The volume per atom of GaInN2 (P3m1) should come to 13.532 Å³ (tolerance 0.010 Å³). The strain along [0001] under uniaxial stress is varied, and each setting is calculated with AM05 in Quantum ESPRESSO. Runs can be done only at -1.2, 0, +1.2 and +2.4 %.

Run 1, at 0 %, yields 13.451 Å³.

Stretching a crystal usually gives it more volume. With the value too low, that points to +2.4 % as the next setting. Result: 13.617 Å³.

Drawing a straight line through the two latest results points to roughly +1.2 %. At +1.2 %, the nearest setting, the value is 13.531 Å³.

Close enough to 13.532 Å³. Stopped after three runs.